At which pressure does the lattice parameter c of Ni4Si3Ge (P2_1) come to 6.651 Å, within 0.004 Å? This is found out here by a series of calculations with PBEsol, carried out in VASP. For this question, the settings at which runs can be carried out are 0, 2, 4, 6 and 8 GPa, and no others.

A value of 6.672 Å is found in the first run, which is made at 0 GPa.

So far the result is too high. It is known that pressure usually shortens the lattice parameters. Accordingly, 2 GPa is tried next, and 6.650 Å is obtained.

The target is therefore met within the tolerance, and the search ends here after two runs.

For exactly 6.651 Å, a setting of about 1.91 GPa would be needed, if the runs are interpolated.